This section searches 10 crystals of three elements for one whose band gap equals 4.41 eV, allowing a deviation of 0.20 eV. Each candidate is calculated separately in SIESTA with AM05. The following table lists the mean nearest-neighbour distance of the candidates, taken from earlier calculations.

```
candidate     structure  mean nearest-neighbour distance (Å)
HfSnO4             Pnc2                                 2.04
SiGeO4             Cmmm                                 1.82
Al4As3P            Pmm2                                 2.43
CoPtSi2          Pmn2_1                                 2.32
Si3GeO8              P3                                 1.64
TiNiSb     half-Heusler                                 2.55
MgZn3O4            P3m1                                 1.98
ZrHfO4             P2_1                                 2.06
MgSiO3             C2/m                                 1.78
Na2SO4             Cmcm                                 1.75
```

Among crystals of three elements, a larger mean nearest-neighbour distance has generally been found to accompany a smaller band gap in earlier results. The selection of candidates is guided accordingly.

The calculation for HfSnO4, taken first, gives 2.76 eV. This value is too low, so a crystal with a smaller mean nearest-neighbour distance is considered next: MgSiO3, whose mean nearest-neighbour distance is 1.78 Å. It gives 4.31 eV. As this value is within the tolerance of the target, the search is concluded, and this crystal is the one sought.